## Searching crystals of space group C2/m for a target band gap

Among 8 crystals of space group C2/m, we look for one with a band gap of 2.62 eV, within 0.09 eV. Each candidate is calculated in turn with revTPSS in VASP. The structures used here had first been relaxed with PBE+D3(BJ).

The candidates and their known mean atomic masses are as follows.

| candidate | mean atomic mass (u) |
|---|---|
| ZnSnO3 | 46.4 |
| ZrHfS4 | 66.3 |
| InAgCl4 | 60.7 |
| TiZnO3 | 32.2 |
| Bi4TeSe5 | 135.8 |
| ZnSiO3 | 28.3 |
| Bi2Sb2Te3S3 | 114.0 |
| Bi4TeS5 | 112.4 |

Among crystals of space group C2/m, a higher mean atomic mass has mostly gone with a smaller band gap in earlier results, and the search uses this.

First comes ZnSnO3, whose band gap is 1.58 eV.

The last value is too low. A lower mean atomic mass points to ZnSiO3, at 28.3 u, which gives 2.64 eV.

That settles the search: this crystal is the one wanted.